A target mean nearest-neighbour distance among crystals of three elements

We have 10 crystals of three elements and want the one whose mean nearest-neighbour distance is 2.14 Å, give or take 0.03 Å. Using revPBE+D3(BJ) in VASP, we compute the mean nearest-neighbour distance candidate by candidate.

Each candidate's mean atomic mass is known in advance, and the table lists it.

| candidate | mean atomic mass (u) |
|---|---|
| InCuO2 (P6_3/mmc) | 53 |
| Cu3SbP (P-6m2) | 69 |
| Ge3Sn3N8 (R3) | 49 |
| SrMg2F6 (P-3m1) | 28 |
| AlGaS3 (R-3) | 39 |
| Ga3Sb2As (Imm2) | 88 |
| Al2TeSe (R3m) | 65 |
| BaCa3O (Pm-3m) | 55 |
| Ca3PbO (Pm-3m) | 69 |
| Zn3CdF8 (Pm-3m) | 38 |

Among crystals of three elements, a higher mean atomic mass mostly goes with a larger mean nearest-neighbour distance, according to earlier results. That helps us pick the next candidate.

The first candidate, Zn3CdF8, comes out at 2.23 Å. Too high, so we move to a lower mean atomic mass and try SrMg2F6 (28 u), which gives 2.12 Å. That matches 2.14 Å within the tolerance, so this crystal is our answer.